## Solution: choosing the biaxial strain in the (010) plane that gives MgCd3Se2S2 (Amm2) its wanted mean nearest-neighbour distance

Using PBEsol in GPAW 26.7.0, runs at several settings of biaxial strain in the (010) plane are made until the mean nearest-neighbour distance of MgCd3Se2S2 (Amm2) lies within 0.0020 Å of 2.5216 Å. Only the following settings are available: -2.4, -1.2, 0, +1.2 and +2.4 %.

A first calculation at -1.2 % yields 2.5131 Å. Next step: +1.2 %, chosen because the value is too low and stretching a crystal usually moves its atoms apart. This run gives 2.5317 Å. From the last two runs, a linear estimate gives about -0.1 %. Of the settings available, 0 % is nearest: 2.5217 Å. Since this lies within the tolerance of the target value, no further runs are needed.